Runs with PBE in the unnamed plane-wave code are used to find the strain along [001] under uniaxial stress at which Si3Ge4Sn (P-4m2) reaches a mean nearest-neighbour distance of 2.4612 Å. A deviation of up to 0.0006 Å is accepted. Calculations are available only at -1.6, -0.8, 0, +0.8 and +1.6 %.

At +0.8 %, the first run gives 2.4695 Å. A result that is too high calls for a change of setting. The change is chosen because stretching a crystal usually moves its atoms apart. 0 % is taken next. It yields 2.4667 Å.

The straight line through the last two points gives −1.57 %. The nearest possible setting is −1.6 %. There the value is 2.4615 Å. The result matches the target of 2.4612 Å within the tolerance. No further run is needed.